The aim is to find, among 14 films with (110) faces, one with a maximum atomic spin moment of 2.79 μB to within 0.10 μB. Candidates are calculated one after another using LDA in VASP. Structural relaxation preceded the calculations and was carried out with PBE.

Values of the density of states near the Fermi level, taken from earlier calculations, are shown for every candidate in the table.

\begin{tabular}{lrrr}
\hline
candidate & crystal structure & film & DOS within 0.2 eV of the Fermi level (states/eV per atom) \\
\hline
FeCo(110) & CsCl type & 12.1 Å & 0.828 \\
FeCoPd2(110) & Pmmm & 8.7 Å & 1.113 \\
Fe(110) & bcc & 22.0 Å & 1.111 \\
Fe3Si(110) & Fm-3m & 9.9 Å & 1.006 \\
AlFe3(110) & Fm-3m & 4.1 Å & 0.923 \\
TiFe2Mo(110) & P4/mmm & 8.3 Å & 1.194 \\
Co3Ni2Si5(110) & – & 10 Å, Ni at the surface & 0.779 \\
Fe2NiRu(110) & P4/mmm & 8.4 Å & 1.743 \\
TiCrN2(110) & P4/mmm & 8.4 Å & 0.630 \\
CoSi(110) & – & 10 Å, Co at the surface & 0.790 \\
ScTaFeCo(110) & P4mm & 8.7 Å & 0.788 \\
CoNiSi2(110) & Pmm2 & 6.6 Å & 0.630 \\
Al2CoNi(110) & P4/mmm & 10.2 Å & 0.612 \\
FeCoNi2B2(110) & Fmm2 & 7.3 Å & 0.999 \\
\hline
\end{tabular}

Among films with (110) faces, a higher density of states near the Fermi level has mostly gone with a larger maximum atomic spin moment in earlier results. The choice of candidate follows this.

The search starts with TiCrN2(110), whose maximum atomic spin moment is found to be 2.50 μB.

The value is below the target. Moving to a higher density of states near the Fermi level, the search turns to ScTaFeCo(110) (0.788 states/eV per atom), which gives 0.00 μB.

With ScTaFeCo(110), the value moves away from the target despite the rule of thumb, so the density of states near the Fermi level cannot be all that counts. The search proceeds. A higher density of states near the Fermi level is needed after this low result, and TiFe2Mo(110), at 1.194 states/eV per atom, is calculated next, giving 0.43 μB.

A higher density of states near the Fermi level is needed after this low result, and Fe2NiRu(110), at 1.743 states/eV per atom, is calculated next, giving 2.77 μB.

That crystal meets the target of 2.79 μB, and the search stops here.